Matching a target Debye temperature within crystals with the rock-salt structure

We are looking for a crystal among 10 crystals with the rock-salt structure with a Debye temperature of 227.3 K, give or take 30.0 K. Each candidate is calculated in turn with PBE in VASP 6.6.1. Here is the volume per atom of each candidate, taken from earlier calculations.

```json
[
  {"candidate": "MgO", "volume per atom (Å³)": 9.6},
  {"candidate": "EuS", "volume per atom (Å³)": 24.9},
  {"candidate": "LiCl", "volume per atom (Å³)": 17.0},
  {"candidate": "RbCl", "volume per atom (Å³)": 37.6},
  {"candidate": "NbC", "volume per atom (Å³)": 11.4},
  {"candidate": "SnTe", "volume per atom (Å³)": 33.0},
  {"candidate": "TiN", "volume per atom (Å³)": 9.6},
  {"candidate": "HfB", "volume per atom (Å³)": 14.1},
  {"candidate": "KF", "volume per atom (Å³)": 19.9},
  {"candidate": "CdSe", "volume per atom (Å³)": 23.7}
]
```

Earlier results for crystals with the rock-salt structure show that those with a larger volume per atom mostly have a lower Debye temperature. We use that to pick the next candidate.

The first candidate is EuS, and its Debye temperature comes out as 286.6 K.

The result is above the target, so we move to a larger volume per atom and try SnTe, at 33.0 Å³. It gives 216.0 K.

This crystal meets the target of 227.3 K within the tolerance, and the search ends.